**Finding the biaxial strain in the (111) plane that gives AlN (rock salt) the wanted minimum direct gap**

For AlN (rock salt), the task is to tune the biaxial strain in the (111) plane until the minimum direct gap is 5.0 eV to within 0.1 eV. The calculations were done with PBE+D2 in Quantum ESPRESSO. We can only run at -1.6, -0.8, 0, +0.8 and +1.6 %, which means the closest match among those is the best we can report.

The first run, at -1.6 %, gives 6.0 eV. That first value was too high, and because it came from the setting at the edge of the range, there's just one direction left to try. -0.8 % came next and gave 5.8 eV. A straight-line fit to the last two runs points to about +2.40 %. The nearest setting is +1.6 %, with a result of 5.0 eV. Good enough, as it's inside the tolerance, and the search ends there.